# Finding the strain along [11-20] under uniaxial stress at which AlN (wurtzite) attains a chosen minimum direct gap

The aim here is to find at which strain along [11-20] under uniaxial stress the minimum direct gap of AlN (wurtzite) comes to 4.205 eV, within 0.008 eV. I answer this with PBE calculations in FLEUR. Calculations can be carried out only at the following settings: -2.25, -1.5, -0.75 and 0 %.

The first run, at -0.75 %, gave 4.106 eV.

With the result below the target and no direction yet known, I tried -1.5 % next, which gave 4.158 eV.

From a linear estimate through the last two points, the target should lie at roughly -2.18 %. I chose -2.25 % as the nearest available setting, which gave 4.203 eV.

This lies within the tolerance around the target of 4.205 eV, so I ended the search after three runs.